**Tuning the density of ScInN2 (C2) by share of In replaced by Ga**

To find the share of In replaced by Ga that brings the density of ScInN2 (C2) to 6.087 g/cm³ (within 0.040 g/cm³), a series of PBE calculations was run in VASP. Runs are available only at 0, 33.3, 66.7 and 100 %.

The first run, at 0 %, gives 6.329 g/cm³. The first run used the setting at one end of the range, and its value came out too high. Only settings on one side remain, so 33.3 % is next. It gives 6.082 g/cm³. That is within tolerance of the target, so the search stops here. For reference, interpolation gives about 32.6 % as the setting for exactly 6.087 g/cm³.